# Which biaxial strain in the (001) plane gives CoNiIrSi6 (I4mm) the mean nearest-neighbour distance we want

Using PBE in VASP, we look for the biaxial strain in the (001) plane at which CoNiIrSi6 (I4mm) reaches a mean nearest-neighbour distance of 2.375 Å, allowing 0.002 Å either way. The available settings are -3, -1.5, 0, +1.5 and +3 %, and no others can be run.

At −1.5 %, the first calculation gives 2.343 Å.
Running 0 % next gives 2.353 Å. The choice of side comes from the fact that stretching a crystal usually moves its atoms apart, and the value before it was too low.
Drawing a straight line through the last two results puts the target near +3.3 %. We run the closest setting, +3 %, and get 2.376 Å.
The target of 2.375 Å is met within the tolerance, and the search ends here.